## Adjustment of biaxial strain in the (001) plane to reach the required in-plane stress of Pd2Pt2Si3Ge (Pm)

This memo records a search for the biaxial strain in the (001) plane at which Pd2Pt2Si3Ge (Pm) has an in-plane stress of -2.252 GPa, within 0.500 GPa, using PBEsol in VASP 6.6.1. Runs are available only at the following settings: -2, -1, +1 and +2 %.

At +2 %, the first result is 4.513 GPa. The current value is too high. Since more stretching needs more tensile stress, the next run uses +1 %. It gives 2.338 GPa. Drawing a straight line through the last two points puts the target near -1.1 %. The run at -1 %, the closest available setting, gives -2.502 GPa. This satisfies the tolerance, so no further runs are needed. Total: three runs.